Which biaxial strain in its plane gives HfSe2 (single layer) the wanted mean nearest-neighbour distance

The mean nearest-neighbour distance of HfSe2 (single layer) should come to 2.73 Å, within 0.01 Å. The question is which biaxial strain in its plane achieves this, and MACE-MPA-0 calculations in MACE settle it. The calculations could be run only at 0, +1, +2 and +4 %.

The search begins at +1 %, which gives 2.70 Å.
So far the value is too low. Physics tells us that stretching a crystal usually moves its atoms apart. That points the search toward +2 %. The run there gives 2.71 Å.
The last two runs define a straight line. It hits the target at roughly +4.0 %. At +4 %, the nearest setting, the value is 2.73 Å.
That does it. The run at +4 % gives 2.73 Å, and the target is reached after three runs.